The search looks for the share of Sb replaced by As that brings the formation energy of Al5Ga3Sb8 (Cm) to −0.2746 eV/atom within 0.0100 eV/atom, using PET-OMat-S+D3(BJ) calculations in UPET. Runs are possible only at 0, 12.5, 62.5, 75 and 100 %.

At 0 %, the first calculation gives −0.0675 eV/atom. The first run was made at an end of the range, and its value exceeds the target. This leaves settings on one side only, and 62.5 %, run next, gives −0.2241 eV/atom. The linear estimate from the last two runs is about 83 %. The next run uses the nearest available setting, 75 %, and gives −0.2771 eV/atom. This is within the tolerance, so the search ends.

Each run from this workflow appears below, in the sequence in which it was made.

```
share replaced (%)  formation energy (eV/atom)
0                                      −0.0675
62.5                                   −0.2241
75                                     −0.2771
```